Sought: the pressure that gives ZrSiO4 (I4_1/amd) a band gap of 4.962 eV, within 0.040 eV. All runs were made with PBE in Quantum ESPRESSO. No settings other than 0, 5, 10 and 20 GPa were considered in the calculations.

At 20 GPa, the first run yields 5.059 eV.

The extreme setting used first gave too high a value. Consequently, only the settings on one side were left to be tried, and the run with 10 GPa followed, yielding 4.851 eV.

Between the neighbouring settings 10 GPa and 20 GPa the result passes through the target 4.962 eV, but neither setting gives a value within the tolerance. A straight line through the two results meets the target at about 15.3 GPa. The closer setting is 20 GPa, with 5.059 eV.